We calculate the minimum direct gap of 15 crystals of space group P3m1 one by one with r2SCAN in VASP 6.6.1 until one lands within 0.100 eV of 2.071 eV.

The table below lists the mean nearest-neighbour distance of each candidate from earlier calculations.

```
candidate   mean nearest-neighbour distance (Å)
LaAgSO                                   2.4142
Al2GaP2N                                 2.1373
BaMg2AsP                                 2.7762
ScAl2N3                                  1.9221
Sc2AlInN4                                2.0268
CdSnPbS3                                 2.8422
GaSiCN                                   1.8537
Mg4SiSnO8                                1.8566
MgHgTe2                                  2.8141
MgCd2O3                                  2.0817
SrMg2AsP                                 2.7357
Al2Ga6AsP7                               2.3695
Si3GeC4                                  1.8936
CaMg2AsP                                 2.6886
ScGa2N3                                  1.9740
```

For crystals of space group P3m1, earlier results link a larger mean nearest-neighbour distance to a smaller minimum direct gap in most cases, and the search follows this trend.

The first calculation, for GaSiCN, returns a minimum direct gap of 3.323 eV.

To bring the value down, we pick a crystal with a larger mean nearest-neighbour distance, Al2Ga6AsP7 at 2.3695 Å. It gives 1.714 eV.

Fitting a straight line to the last two points gives a mean nearest-neighbour distance of roughly 2.2551 Å. Of the remaining crystals, Al2GaP2N comes closest at 2.1373 Å. It yields 0.552 eV.

The result for Al2GaP2N moves away from the target, against the rule of thumb, so mean nearest-neighbour distance is not the only factor. The search continues. To raise the value, we pick a crystal with a smaller mean nearest-neighbour distance, Mg4SiSnO8 at 1.8566 Å. It gives 3.687 eV.

The linear estimate from the last two results points to a mean nearest-neighbour distance near 2.0013 Å. We take Sc2AlInN4 (2.0268 Å), the nearest of those left, and get 2.111 eV.

That result matches the target within the tolerance, and this crystal is the one the search looks for.